Which biaxial strain in the (001) plane gives W3Si5Ge (Imm2) an in-plane stress of 5.16 GPa? We accept any result within 0.60 GPa. To find out, we run PET-MAD-S 1.6 calculations in UPET. Only the following settings can be chosen for a run: -1.6, -0.8, +0.8 and +1.6 %.

We begin at +1.6 %. The first run gives 6.40 GPa.

The current value is too high. Here the physics helps, since more stretching needs more tensile stress. The next setting is therefore +0.8 %. It gives 3.33 GPa. We are left with two neighbouring settings, +0.8 % and +1.6 %. Their results enclose the target, 5.16 GPa. Still, neither is close enough. The best we have is +1.6 %, which gives 6.40 GPa. A linear estimate puts the target at about +1.28 %.